### Screening crystals of space group C2/m that contain nitrogen by maximum zone-centre phonon frequency without LO shift

Question: which of 8 crystals of space group C2/m that contain nitrogen reaches a maximum zone-centre phonon frequency without LO shift of 571 cm⁻¹, within 4 cm⁻¹? I answer it one calculation at a time, with PET-MAD-S 1.6 in UPET 0.3.1. The mean nearest-neighbour distance of every candidate is already known from earlier calculations. I list them here.

```
candidate   mean nearest-neighbour distance (Å)
Y5InN6                                     2.42
Sc3AlIn2N6                                 2.18
TaNb5N6                                    2.17
Y6AlInN8                                   2.33
Ti5SnN6                                    2.12
Hf2Ti6CN3                                  2.12
WMo3N4                                     2.16
YScInN3                                    2.27
```

For crystals of space group C2/m that contain nitrogen, I know from earlier results that the maximum zone-centre phonon frequency without LO shift is mostly lower when the mean nearest-neighbour distance is larger. I pick candidates accordingly. I start with Ti5SnN6. Its maximum zone-centre phonon frequency without LO shift comes out at 673 cm⁻¹. That is above the target. Next is Y6AlInN8, with a larger mean nearest-neighbour distance of 2.33 Å. Result: 626 cm⁻¹. The result is above the target, so the next pick has a larger mean nearest-neighbour distance. That is Y5InN6, with 2.42 Å, and it gives 554 cm⁻¹. The search did not find the crystal. I expect its mean nearest-neighbour distance to be between 2.33 Å and 2.42 Å, given the results so far and the rule that guided the search. No untried candidate lies in that window. The nearest was Y5InN6, at 554 cm⁻¹.